We wanted to find the share of Hg replaced by Cd at which HgSe (zinc blende) had a mean nearest-neighbour distance of 2.685 Å, give or take 0.001 Å. For that we ran PBE in VASP. Only the settings 0, 25, 50, 75 and 100 % are admissible for the calculations.

We opened with a run at 25 %. It returned 2.700 Å. Since the result was too high and one run said nothing about the direction, the next run went at 0 %. It came out at 2.715 Å. A straight line through the last two runs reached the target at about 50 %. The nearest setting available was 50 %, and it gave 2.695 Å. We drew a straight line through the last two points, which hit the target near 75 %. We ran at 75 %, the closest setting we had, and got 2.690 Å. From the last two runs, a linear estimate gave about 100 %. We could not run exactly there, so we took 100 % and got 2.685 Å. That fell inside the tolerance, and we were done after five runs.

For reference, this is every run we made, listed in the order we made them.

| share replaced (%) | mean nearest-neighbour distance (Å) |
|---|---|
| 25 | 2.700 |
| 0 | 2.715 |
| 50 | 2.695 |
| 75 | 2.690 |
| 100 | 2.685 |